Goal: among 8 crystals of space group Cmm2, find one with a band gap of 1.075 eV (tolerance 0.050 eV). Each candidate is calculated separately in CP2K 2026.2 at the LDA level. Geometries come from an earlier relaxation with PBE.

The mean atomic mass, already known, is listed for each candidate:

| candidate | mean atomic mass (u) |
|---|---|
| Y2ScAl2In3N8 | 45.8 |
| Zn3Cd3Se2C2 | 71.5 |
| ScAlGa2N4 | 33.4 |
| Zn3Cd3C2S2 | 62.2 |
| Y2Al3In3N8 | 44.7 |
| Zn3Cd3Te2C2 | 81.3 |
| Si2GeSnO8 | 31.3 |
| Y2Sc3In3N8 | 48.1 |

Guide for the choice: in earlier results for crystals of space group Cmm2, a higher mean atomic mass mostly comes with a smaller band gap.

For Zn3Cd3Te2C2, taken first, the band gap is 0.000 eV.

To bring the value up, Zn3Cd3C2S2 is chosen (mean atomic mass 62.2 u, lower). Result: 0.000 eV.

The result is below target. Next comes Si2GeSnO8, whose mean atomic mass is lower at 31.3 u, and it gives 1.890 eV.

On a linear estimate, the required mean atomic mass is about 44.6 u. The nearest remaining crystal, Y2Al3In3N8 with 44.7 u, gives 1.055 eV.

Match found. The search ends with this crystal.